## Matching a wanted electron affinity among films with (11-20) faces

The search covers 9 films with (11-20) faces. The goal is an electron affinity of 4.3 eV, within 0.1 eV. One by one, candidates get an HSE06@PBE calculation in GPAW 26.7.0. A separate method, PBEsol, was used earlier to relax the crystal structures.

Past calculations have worked out the band gap for each of these crystals. The table below collects them.

| candidate | crystal structure | film | band gap (eV) |
|---|---|---|---|
| CdS(11-20) | NiAs type | 11.5 Å | 2.26 |
| LiTaO3(11-20) | R3c | 5.1 Å | 5.67 |
| InAlSb2(11-20) | P3m1 | 6.7 Å | 0.98 |
| GaAlAs2(11-20) | R3m | 16.1 Å | 1.54 |
| MgO(11-20) | wurtzite | 8.3 Å | 4.69 |
| GaAlP2(11-20) | R3m | 7.7 Å | 1.99 |
| Al2O3(11-20) | R3m | 7.6 Å | 4.97 |
| SrClF(11-20) | P6_3/mmc | 4.1 Å | 7.20 |
| MgZn3Se2S2(11-20) | P3m1 | 9.8 Å | 3.31 |

For films with (11-20) faces, earlier results point one way. When the band gap is larger, the electron affinity is mostly smaller. That helps decide which candidate to try.

The search begins with MgZn3Se2S2(11-20). The calculation gives 3.2 eV. To bring the value up, we need a smaller band gap. InAlSb2(11-20) has 0.98 eV and gives 4.3 eV. So the search has found its crystal. It took two runs.